What we want is the thickness of a film with (001) faces at which Tc (fcc) has a density of states near the Fermi level of 1.189 states/eV per atom, give or take 0.004 states/eV per atom. To find it, we run PBE calculations in PySCF. Before guessing, remember that the setting can only be 3.9, 7.7, 11.6 and 15.5 Å, because those are the runs we are able to do.

Our first run is at 3.9 Å, and it returns 1.257 states/eV per atom. Look at where we started: an end of the range, and the value was already too high. Only one direction is left, so we go to 7.7 Å, which gives 1.202 states/eV per atom. The last step helped, but only partly, so we push on to 11.6 Å and get 1.192 states/eV per atom. Here the result is inside the tolerance, and the search is done after three runs.